In this example we search 11 crystals of space group Cm that contain nitrogen for a band gap of 1.129 eV, allowing 0.090 eV, and we calculate the band gap of one candidate at a time with r2SCAN in GPAW 26.7.0. The mean atomic mass of each candidate is known beforehand and is listed below.

| candidate | mean atomic mass (u) |
|---|---|
| InB5N6 | 21 |
| Ta5VN3 | 111 |
| Al5InN6 | 28 |
| In4AsN3 | 72 |
| ZrNb2MoN4 | 54 |
| Sc3B5N8 | 19 |
| Zr2Hf4CN5 | 82 |
| TaNb3N4 | 64 |
| Al2B3P2N3 | 19 |
| Sc5AlInN7 | 33 |
| Hf5P2CN2 | 99 |

Since earlier results for crystals of space group Cm that contain nitrogen mostly pair a higher mean atomic mass with a smaller band gap, we can use the mean atomic mass to steer the search among these candidates.

1. For the first candidate, TaNb3N4, the band gap comes to 0.576 eV.
2. As the last result is too low, we pick ZrNb2MoN4, whose mean atomic mass of 54 u is lower, and find 0.000 eV.
3. The result for ZrNb2MoN4 moved away from the target, against the rule of thumb, so the mean atomic mass is evidently not all that counts. We nevertheless continue the search. To raise the result, a candidate with a lower mean atomic mass is selected: Sc3B5N8 (19 u), giving 2.143 eV.
4. If we draw a straight line through the last two results, the target falls at a mean atomic mass of roughly 36 u. The closest remaining candidate is Sc5AlInN7, at 33 u, which yields 1.188 eV.

Since this is within the tolerance of the target, this crystal is the one we were looking for.